# Finding the biaxial strain in the (001) plane that gives ZnHgTeSe (P2) a chosen in-plane stress

The aim is to find the biaxial strain in the (001) plane that gives ZnHgTeSe (P2) an in-plane stress of 1.7 GPa, to within 0.2 GPa. Runs with PBEsol in VASP 6.6.1 settle the question. Runs are available only at the following settings: -3, -1.5, +1.5 and +3 %.

A first run at +1.5 % yields 0.9 GPa.

The value so far is too low. Since more stretching needs more tensile stress, the next setting to try is +3 %, and it gives 1.7 GPa.

This meets the target: +3 %, with 1.7 GPa.